This page follows a search among 10 crystals of three elements for a band gap of 5.48 eV, within 0.20 eV. Each candidate gets its own HSE06 calculation in the unnamed plane-wave code. Below, each candidate comes with its known mean atomic mass.

| candidate | structure | mean atomic mass (u) |
|---|---|---|
| SiGeO4 | F-43m | 27.45 |
| Zn2CdO3 | Cmc2_1 | 48.53 |
| SnSiO4 | F-43m | 35.13 |
| ZrSnO4 | Pmma | 45.66 |
| CeSnO4 | P4/mmm | 53.80 |
| InAu2Sn | P-3m1 | 156.87 |
| WMoN2 | P-6m2 | 76.95 |
| ZrNi2Si2 | I4/mmm | 52.96 |
| GaHO2 | Pnma | 25.68 |
| HfCu2P2 | P-3m1 | 73.51 |

Earlier results for crystals of three elements show that those with a higher mean atomic mass mostly have a smaller band gap. We use this to guide the choice.

Our first calculation, for HfCu2P2, yields 0.00 eV. Too low, so we pick GaHO2, with a lower mean atomic mass of 25.68 u, and get 5.45 eV. The search therefore ends with this crystal as the one we are looking for.